Finding the share of Si replaced by Pb that gives LaZn3Si2 (P6/mmm) a target lattice parameter a

Here we search for the share of Si replaced by Pb that brings the lattice parameter a of LaZn3Si2 (P6/mmm) to 5.740 Å within 0.010 Å, using PET-OMat-S in UPET 0.3.1. The available settings are 0, 25, 50, 75 and 100 %, and no others can be used for a run.

We start at 0 % and obtain 5.639 Å.

With the first run at one end of the range giving too low a value, the search can only continue toward the other end. The next step is 50 %, which yields 5.735 Å. This is close enough to 5.740 Å, so the search is complete after two runs.